We are looking for an ionisation energy of 4.95 eV, within 0.03 eV, among 12 films that contain gallium. The ionisation energy is calculated for one crystal at a time, with PBE in GPAW 26.7.0. Before these calculations, the crystal structures had been relaxed with LDA. Here is the band gap of each candidate, taken from earlier calculations.

```json
[
  {"candidate": "GaAl3As4(010)", "crystal structure": "Cm", "film": "9.9 Å", "band gap (eV)": 1.47},
  {"candidate": "Ga2BiAs(11-20)", "crystal structure": "R3m", "film": "10.5 Å", "band gap (eV)": 0.33},
  {"candidate": "GaTlSe2(100)", "crystal structure": "I4/mcm", "film": "3.9 Å", "band gap (eV)": 0.98},
  {"candidate": "GaBP2(11-20)", "crystal structure": "R3m", "film": "3.5 Å", "band gap (eV)": 1.59},
  {"candidate": "GaSb(11-20)", "crystal structure": "wurtzite", "film": "12.8 Å", "band gap (eV)": 0.73},
  {"candidate": "Ga3SbP2(11-20)", "crystal structure": "P3m1", "film": "7.9 Å", "band gap (eV)": 0.87},
  {"candidate": "Ga2SbP(11-20)", "crystal structure": "–", "film": "8 Å, Sb at the surface", "band gap (eV)": 0.88},
  {"candidate": "Al2Ga2In2As5N(11-20)", "crystal structure": "–", "film": "8 Å, N at the surface", "band gap (eV)": 1.02},
  {"candidate": "Al2Ga3P5(010)", "crystal structure": "Cm", "film": "7.7 Å", "band gap (eV)": 1.27},
  {"candidate": "GaBSbAs(11-20)", "crystal structure": "R3m", "film": "7.6 Å", "band gap (eV)": 0.62},
  {"candidate": "AlGa2Sb3(11-20)", "crystal structure": "P3m1", "film": "8.6 Å", "band gap (eV)": 0.62},
  {"candidate": "Ga3As2N(10-10)", "crystal structure": "–", "film": "10 Å, N at the surface", "band gap (eV)": 0.23}
]
```

This trend holds for films that contain gallium in earlier results: a larger band gap mostly comes with a higher ionisation energy. It helps us decide which candidate to try. First up is Ga3As2N(10-10), with a result of 4.72 eV. Since the result is too low, Ga2BiAs(11-20) comes next. Its band gap of 0.33 eV is larger. The calculation gives 4.33 eV. The result for Ga2BiAs(11-20) moved away from the target, against the rule of thumb. So the band gap is not all that counts here. Since the result is too low, GaTlSe2(100) comes next. Its band gap of 0.98 eV is larger. The calculation gives 5.47 eV. The last two results define a straight line that meets the target at a band gap of around 0.68 eV. The nearest remaining crystal is GaSb(11-20) (0.73 eV), which gives 4.60 eV. A straight line through the last two results puts the target at a band gap of about 0.83 eV. Of the remaining candidates, Ga3SbP2(11-20) comes nearest (0.87 eV), and it gives 4.94 eV. This crystal meets the target, and we have found it after five runs.